## Screening crystals of space group P3m1 for a specified volume per atom

The task is to find, among 12 crystals of space group P3m1, a crystal with a volume per atom of 21.15 Å³ within 0.40 Å³. We use PBEsol+D3(BJ) in GPAW 26.7.0 and treat the candidates one by one. The table below gives the known mean atomic mass of each candidate.

| candidate | mean atomic mass (u) |
|---|---|
| AlIn2AsP2 | 66 |
| Al3Bi2As | 96 |
| ZnCdSe2 | 84 |
| Zn2CdSeS2 | 64 |
| B3SbAsP | 43 |
| Zn2SeS | 60 |
| Zn3SeS2 | 57 |
| AlIn2Sb2P | 89 |
| Zn4TeSe2S | 72 |
| Ga2InSb3 | 103 |
| Al5GaAs3P3 | 44 |
| Hg2PI | 140 |

Earlier results for crystals of space group P3m1 show that those with a higher mean atomic mass mostly have a larger volume per atom. This guides the choice of candidates.

1. The first candidate is Ga2InSb3, and its volume per atom comes out as 29.50 Å³.
2. We are above the target and move to Zn3SeS2, whose mean atomic mass of 57 u is lower. This gives 19.68 Å³.
3. The last two results, joined by a straight line, point to a mean atomic mass of about 64 u. Of the candidates left, Zn2CdSeS2 (64 u) comes closest, and its calculation returns 21.36 Å³.

This crystal matches the target 21.15 Å³ and ends the search after three runs.